The search concerned Fe2Co3Pt2 (I4/mmm): at which biaxial strain in the (100) plane would its density be 12.1 g/cm³, within 0.1 g/cm³? It was carried out with PBE in VASP. Calculations could be performed at -1.5, 0, +1.5 and +3 %, and at these settings alone.

Starting at 0 %, the calculation gave 12.6 g/cm³.

So far the result had been too high. It is known that stretching a crystal usually lowers its density. The search therefore moved to +3 %, and this gave 12.1 g/cm³. The result was therefore close enough to the target of 12.1 g/cm³, and no further runs were made.